For V2ZnO6 (C2/m), which biaxial strain in the (001) plane gives a band gap of 2.456 eV within 0.007 eV? Calculations with r2SCAN in VASP 6.6.1 answer this. The calculations cover -2.4, -1.6, -0.8 and 0 %. No other settings are available.

We begin at −2.4 % and get 2.601 eV.

Too high on the first run, which used an end setting. The remaining settings all lie on one side. Next: −0.8 %. Result: 2.504 eV.

A straight line through the last two runs reaches the target at about −0.01 %. The nearest available setting is 0 %. It gives 2.457 eV.

The result is close enough to 2.456 eV. The search ends here, after three runs.